## Tuning the in-plane stress of HfSiC2 (P3m1) through the biaxial strain in the (0001) plane

Calculations with GPAW 26.7.0, using PBEsol, are employed to determine the biaxial strain in the (0001) plane at which the in-plane stress of HfSiC2 (P3m1) equals −2.27 GPa to within 0.40 GPa. Calculations are, however, available only at -1.6, -0.8, +0.8 and +1.6 %, so the answer must be drawn from these settings alone.

The first run, at −1.6 %, gives −4.15 GPa.

It is known that more stretching needs more tensile stress. As the result obtained so far is too low, the search moves accordingly to +0.8 %, where the value is 1.85 GPa.

A linear estimate from the last two points places the target near −0.85 %, so the next run is at −0.8 %, the closest setting available. It gives −1.99 GPa.

This agrees with the target of −2.27 GPa to within the tolerance, and the search ends after three runs.